The question is at which biaxial strain in the (001) plane the volume per atom of GaBAs2 (P-4m2) reaches 17.21 Å³, within 0.05 Å³. I answered it with LDA calculations in GPAW 26.7.0. We can run the calculations at -2.4, -1.2, 0, +1.2 and +2.4 % and at no other setting.

The first run, at +1.2 %, gives 17.78 Å³. So far the value is too high. The next setting follows from the fact that stretching a crystal usually gives it more volume, which points to 0 %. Its result is 17.51 Å³. A straight line through the last two runs reaches the target at about −1.3 %. The nearest available setting is −1.2 %, which gives 17.24 Å³. With this result inside the tolerance, the search is complete after three runs.